Adjusting pressure to reach a chosen mean nearest-neighbour distance in InCuTeO (Pmm2)

The aim of this search is to find the pressure at which the mean nearest-neighbour distance of InCuTeO (Pmm2) reaches 2.2209 Å, within 0.0010 Å. Each setting is checked by a calculation with PET-OMAD-S in UPET 0.3.1. No runs can be made between the listed settings, which are 0, 0.5, 1 and 2 GPa.

The initial run is made at 0 GPa and returns 2.2283 Å. It is known that pressure usually brings the atoms closer together. With the value so far too high, the workflow continues on the side this indicates and calculates 0.5 GPa, which yields 2.2228 Å.

Continuing in the same direction, which proved correct but insufficient, the run at 1 GPa yields 2.2175 Å. The search ends without a setting that satisfies the tolerance. Its best result comes from 0.5 GPa, at 2.2228 Å. Since the target of 2.2209 Å falls between the values for the adjacent settings 0.5 GPa and 1 GPa, a linear estimate between them puts the matching setting near 0.68 GPa.